### Choosing among crystals of space group R-3m by transverse speed of sound

In this exercise, the transverse speed of sound of 9 crystals of space group R-3m is calculated one candidate at a time, using PET-OMat-S in UPET 0.3.1, until one comes within 0.090 km/s of 2.161 km/s. From previous calculations we already know the volume per atom of each candidate. These values are collected in the following table.

```
candidate    volume per atom (Å³)
Zr2V3Zn                    16.656
Ta2SiC                     14.071
ErNbC2                     13.068
Co2NiIr                    12.108
Ru3Sn2                     17.962
Cs2ZrFe3F12                18.460
Mg                         22.732
Hf3TaC4                    12.158
Hg2SeS                     23.089
```

In earlier results for crystals of space group R-3m, crystals with a larger volume per atom have usually had a lower transverse speed of sound. The search makes use of this trend. We start with Hg2SeS. Its transverse speed of sound is calculated to be 1.500 km/s. To bring the value up, we pick a crystal with a smaller volume per atom: Cs2ZrFe3F12, at 18.460 Å³. This gives 2.056 km/s. From a straight line through the two most recent results, we need a volume per atom of about 17.586 Å³. Ru3Sn2, with 17.962 Å³, is the closest of the remaining candidates and gives 1.581 km/s. The result for Ru3Sn2 moved away from the target, against the rule of thumb, so the volume per atom is not all that matters. The search continues. Since the value is too low, we try Zr2V3Zn, whose volume per atom is smaller at 16.656 Å³. The result is 2.100 km/s. The target of 2.161 km/s is met within the tolerance, so this is the crystal we wanted.